### Which of the crystals of space group Pmm2 reaches the wanted bulk modulus?

We calculate the bulk modulus of 8 crystals of space group Pmm2 one by one with GFN1-xTB in tblite 0.8.0 until one reaches 70 GPa within 1 GPa.

Earlier calculations give the mean nearest-neighbour distance for each candidate, as the table lists.

```json
[
  {"candidate": "Al7GaAs4P4", "mean nearest-neighbour distance (Å)": 2.3937},
  {"candidate": "AlGaIn2P4", "mean nearest-neighbour distance (Å)": 2.4406},
  {"candidate": "Al5InP6", "mean nearest-neighbour distance (Å)": 2.4146},
  {"candidate": "B4SbAsP2", "mean nearest-neighbour distance (Å)": 2.0250},
  {"candidate": "Al4SbAsP2", "mean nearest-neighbour distance (Å)": 2.3992},
  {"candidate": "Al2InAuP4", "mean nearest-neighbour distance (Å)": 2.3957},
  {"candidate": "Ga4SbAsP2", "mean nearest-neighbour distance (Å)": 2.4792},
  {"candidate": "TaW2MoS8", "mean nearest-neighbour distance (Å)": 2.4161}
]
```

Among crystals of space group Pmm2, a larger mean nearest-neighbour distance mostly goes with a lower bulk modulus, according to earlier results. The search uses this to pick candidates.

Our first calculation, for TaW2MoS8, yields a bulk modulus of 61 GPa. We are below the target and move to a smaller mean nearest-neighbour distance: Al2InAuP4, at 2.3957 Å, yields 74 GPa. The last value lies above the target, so the next candidate needs a larger mean nearest-neighbour distance. We choose Al5InP6 (2.4146 Å), which gives 70 GPa. This crystal meets the criterion, and the search closes.